Which biaxial strain in the (001) plane gives Fe3Co7 (Amm2) the volume per atom we want

The target is a volume per atom of 10.68 Å³ for Fe3Co7 (Amm2), within 0.03 Å³. I varied the biaxial strain in the (001) plane and calculated each setting with PBEsol in VASP 6.6.1. Any run would have to use one of -2, -1, 0, +1 and +2 %.

The first run, at 0 %, gives 10.56 Å³.

Right now the value is too low. Since stretching a crystal usually gives it more volume, I moved to +1 %. The value there is 10.68 Å³. That is close enough to the target of 10.68 Å³, and I stopped there.